### A worked example: setting the mean nearest-neighbour distance of AlNi (R-3m) through the biaxial strain in the (0001) plane

We wish to determine the biaxial strain in the (0001) plane that brings the mean nearest-neighbour distance of AlNi (R-3m) to 2.5013 Å, to within 0.0005 Å. The calculations are made in SevenNet 0.13.0 with SevenNet-l3i5. Only the settings 0, +1.5, +3 and +4.5 % are available for the calculations.

We begin at 0 % and obtain 2.5070 Å. Since the first run sat at the edge of the available settings and its value was too high, the remaining settings all lie on one side. Of these, +3 % is tried next and gives 2.5013 Å. The value agrees with the target of 2.5013 Å within the tolerance, which concludes the search after two runs.